Target: a lattice parameter c of 16.274 Å ± 0.010 Å for Al6AsP5 (P-4m2). Setting varied: pressure. Method: PBE+D3(BJ) in SIESTA 5.4.2. Runs are available only at 0, 1, 2, 3 and 4 GPa.

A first calculation at 0 GPa yields 16.508 Å. The result so far is too high. Since pressure usually shortens the lattice parameters, the next run uses 1 GPa, which gives 16.442 Å. From the last two runs, a straight line places the target at roughly 3.5 GPa, so the nearest available setting, 4 GPa, is run next and gives 16.268 Å. The search is complete after three runs, since this value is within the tolerance.